I have 8 crystals that contain gallium to choose from and want one with a minimum direct gap of 1.7 eV, within 0.1 eV. The minimum direct gap is calculated with SCAN in GPAW, candidate by candidate. Earlier calculations give the volume per atom of each candidate, listed in the table below.

| candidate | structure | volume per atom (Å³) |
|---|---|---|
| AlGaSbAs | R3m | 25.626 |
| GaP | wurtzite | 20.522 |
| AlGa2InAs4 | P-4m2 | 24.083 |
| Na3GaF6 | Fm-3m | 12.990 |
| AlGa2InP4 | P-4m2 | 21.664 |
| GaAlAs2 | R3m | 22.831 |
| GaAlP2 | P3m1 | 20.502 |
| GaInAsP | Pmm2 | 24.100 |

I choose the next candidate using a trend from earlier results: in crystals that contain gallium, a larger volume per atom mostly comes with a smaller minimum direct gap. My first calculation is for GaInAsP, and it gives 0.6 eV. That is too low, so I turn to a crystal with a smaller volume per atom: AlGa2InP4, whose volume per atom is 21.664 Å³. It gives 1.8 eV. This candidate is the one I wanted, found after two runs.